The question here is what strain along [001] under uniaxial stress brings the mean nearest-neighbour distance of KLiTe (P4/nmm) to 3.1137 Å, to within 0.0010 Å. Calculations with PET-OMat-S in UPET answer it. Calculations were possible at -1, 0, +1 and +2 %, and at no other settings.

Run 1 at 0 % comes out at 3.0999 Å.

The value so far is too low. Since stretching a crystal usually moves its atoms apart, the next run goes to +2 %, which gives 3.1133 Å.

That is within the tolerance, so the search stops here.